At what pressure does the lattice parameter c of ZrTiPd2Sn2 (P-4m2) come to 6.275 Å, within 0.005 Å? To answer this, we ran calculations with PBE in CP2K at a sequence of settings. The set of settings we were able to run comprises 0, 2, 4 and 6 GPa and nothing else.

Our starting point was 0 GPa, where the calculation gave 6.341 Å. The value obtained so far was too high, and since pressure usually shortens the lattice parameters, the search moved to 2 GPa, which gave 6.306 Å. Following a straight line through the previous two results, we expected to meet the target at about 3.8 GPa. The closest available setting, 4 GPa, gave 6.274 Å. This lies within the tolerance, so the search ended here after three runs.